### Finding the right biaxial strain in the (0001) plane for a target minimum direct gap in RbLaS2 (R-3m)

For RbLaS2 (R-3m), I searched for the biaxial strain in the (0001) plane that sets its minimum direct gap to 2.782 eV, within 0.003 eV, using WC in GPAW. The settings available to me were limited to -2, -1, 0, +1 and +2 %.

At −1 %, the result is 2.640 eV. That is too low, and one run does not tell me which way to go, so I tried +1 % next. It gives 2.774 eV. Right direction, not far enough. The next run, at +2 %, gives 2.782 eV. That result lies within the tolerance, so three runs were all it took.

Laid out in one place, and in the order in which they were made, the runs look like this.

| strain (%) | minimum direct gap (eV) |
|---|---|
| −1 | 2.640 |
| 1 | 2.774 |
| 2 | 2.782 |